This page records a search for the biaxial strain in the (001) plane at which the minimum direct gap of Si (Cmcm) comes to 1.170 eV, with a tolerance of 0.005 eV. All runs use HSE06 in VASP. The crystal structures were relaxed beforehand with PBE. Only the settings -2.25, -1.5, -0.75 and 0 % are available for runs.

The first run, at -1.5 %, gives 1.121 eV.

Too low, then, and with one run there is no telling which direction helps. A run at -2.25 % follows and yields 1.075 eV.

A straight line through the last two runs reaches the target at about -0.70 %. The nearest available setting is -0.75 %, which gives 1.151 eV.

Right direction, not far enough: the next run goes on to 0 % and gives 1.172 eV.

The result lies within the tolerance, which ends the search after four runs.